# Choice of biaxial strain in the (111) plane for a target density of OsSi (P2_13)

The density of OsSi (P2_13) should reach 12.80 g/cm³, within 0.04 g/cm³. The biaxial strain in the (111) plane needed for this is found by PBE calculations in Quantum ESPRESSO 7.5. The available settings are limited to -2, -1, 0, +1 and +2 %.

We start at 0 % and obtain 13.21 g/cm³.

Because stretching a crystal usually lowers its density, a value that is too high points to the next setting, +2 %. It gives 12.82 g/cm³.

The result meets the target of 12.80 g/cm³ within tolerance, so the search stops here, after two runs.